Calculations with r2SCAN in GPAW are used to determine the biaxial strain in the (001) plane at which BaS (rock salt) has a volume per atom of 33.94 Å³, within 0.06 Å³. Calculations are available only at -1, -0.5, 0, +0.5 and +1 %, so the question can be answered only for these settings.

The first run, at 0 %, gives 33.37 Å³.

Given that stretching a crystal usually gives it more volume, and that the present value is too low, the setting +1 % follows. Its result is 33.93 Å³. This lies within the tolerance, and the search ends.